The transverse strain of GaBi (zinc blende) as a function of strain along [001] under uniaxial stress

The question here is which strain along [001] under uniaxial stress gives GaBi (zinc blende) a transverse strain of -0.24 %, within 0.06 %, and we settled it with PBEsol calculations in CP2K 2026.2. The available runs are restricted to -1.6, -0.8, +0.8 and +1.6 %, and intermediate settings were not computed.

Starting at -0.8 %, we obtain 0.29 %.

So far the result is too high. Because a crystal that is stretched in one direction usually shrinks across it, the search continued with +0.8 % and obtained -0.28 %. This lies within the tolerance around the target of -0.24 %, so the search ends after two runs.